VFeSb (half-Heusler): Young's modulus against share of Sb replaced by Bi

We look for the share of Sb replaced by Bi that brings the Young's modulus of VFeSb (half-Heusler) to 111.35 GPa. A deviation of 4.00 GPa is allowed. The method is r2SCAN, in the unnamed plane-wave code. Runs are possible only at 0, 25, 50, 75 and 100 %.

We begin at 0 % and get 181.78 GPa. Run one used an end setting and came out too high. That leaves settings on one side only. Next is 25 %, which gives 158.83 GPa. A straight line through the last two runs reaches the target at about 77 %. The nearest available setting is 75 %. It gives 111.81 GPa. The result is close enough to 111.35 GPa. The search ends after three runs.